Finding the share of Ge replaced by Si that gives Ge5SnN8 (Pm) a chosen effective electron mass

At which share of Ge replaced by Si does the effective electron mass of Ge5SnN8 (Pm) reach 0.31 mₑ, within 0.01 mₑ? Calculations with PBEsol in VASP answer this. Calculations are available only at the following settings: 40, 60, 80 and 100 %.

Our starting point is 60 %, which gives 0.37 mₑ. This lies above the target. To learn which way the value moves, we add a run at 100 %, and it gives 0.51 mₑ. A straight line through the last two runs reaches the target at about 43 %. The nearest available setting is 40 %, which gives 0.31 mₑ. This lies close enough to the target, and we stop here.

For reference, the runs described above are collected in the following table, in the order they were carried out.

| share replaced (%) | electron mass (mₑ) |
|---|---|
| 60 | 0.37 |
| 100 | 0.51 |
| 40 | 0.31 |